## Search among crystals of three elements for a target density

Among 14 crystals of three elements, I searched for one with a density within 0.30 g/cm³ of 7.04 g/cm³, calculating the candidates one at a time with MACE-MPA-0 in MACE.

The mean atomic mass of each candidate is already known and is listed below.

\begin{tabular}{lrr}
\hline
candidate & structure & mean atomic mass (u) \\
\hline
ScBN2 & C2/m & 20.9 \\
Ga4Ni3Pt & R3 & 81.3 \\
Ga2CoIr & P4/mmm & 97.6 \\
Zn3Cd2O5 & Imm2 & 50.1 \\
Al4Ga3As7 & R3m & 60.1 \\
NbSO & Cmmm & 47.0 \\
TiSiO4 & P6\_3mc & 23.3 \\
Ti2AlPt & P4/mmm & 79.4 \\
Si2Sb2O & I4/mmm & 63.1 \\
Zr3Hf2N5 & I4/mmm & 70.1 \\
W3SeO12 & Pmmm & 51.4 \\
Ba2In2O5 & Pmm2 & 64.9 \\
MgCd2O3 & Cmc2\_1 & 49.5 \\
CaBi2O6 & P4\_2/mnm & 61.6 \\
\hline
\end{tabular}

I relied on a trend seen in earlier results for crystals of three elements: where the mean atomic mass is higher, the density is mostly higher as well.

For the first candidate, ScBN2, the density is 3.60 g/cm³.

Since the result is too low, the next candidate has a higher mean atomic mass. I chose NbSO (47.0 u), which gives 4.90 g/cm³.

A straight line through the last two results puts the target at a mean atomic mass of about 90.0 u. Of the remaining candidates, Ga2CoIr comes nearest, at 97.6 u. It gives 12.18 g/cm³.

A straight line through the last two results puts the target at a mean atomic mass of about 61.9 u. Of the remaining candidates, CaBi2O6 comes closest (61.6 u), and it gives 6.87 g/cm³.

This is the crystal sought, with a value that matches 7.04 g/cm³ within the tolerance.